## Search for a target Debye temperature among crystals that contain cobalt

Among 8 crystals that contain cobalt, a crystal with a Debye temperature of 390.1 K, within 7.0 K, is sought. Candidates are calculated one after another with EAM, using LAMMPS. The following table gives, for each candidate, the volume per atom taken from earlier calculations.

```
candidate	volume per atom (Å³)
Fe5Co2 (C2/m)	11.508
FeCoNiCu (Pmm2)	11.416
Fe4CoPt5 (P4/mmm)	12.847
FeCo2Pd (P4/mmm)	12.371
CoNi8 (I4/mmm)	10.927
Fe2CoCu (P2/m)	11.582
CoAgAu2 (C2/m)	15.479
Co3AgW2 (R-3m)	13.970
```

Among crystals that contain cobalt, earlier results indicate that a larger volume per atom mostly goes with a lower Debye temperature. The search uses this as a guide.

The search starts with Fe4CoPt5, for which the calculation gives 274.0 K. This is below the target, so a crystal with a smaller volume per atom is taken next. The choice is CoNi8, whose volume per atom is 10.927 Å³, and it gives 457.7 K. From the last two results, a straight line gives a volume per atom of about 11.634 Å³ as the estimate for the target. The candidate closest to it among those remaining is Fe2CoCu (11.582 Å³), for which the calculation gives 316.5 K. Joining the last two results by a straight line places the target near a volume per atom of 11.241 Å³. Among the candidates left, FeCoNiCu (11.416 Å³) is the closest, and its calculation yields 374.5 K. The search was closed after four runs. The range in which the sought volume per atom should lie, 10.927 Å³ to 11.416 Å³, was inferred from the accumulated results and the guiding rule. No untried candidate falls within it. The closest result was 374.5 K, obtained for FeCoNiCu.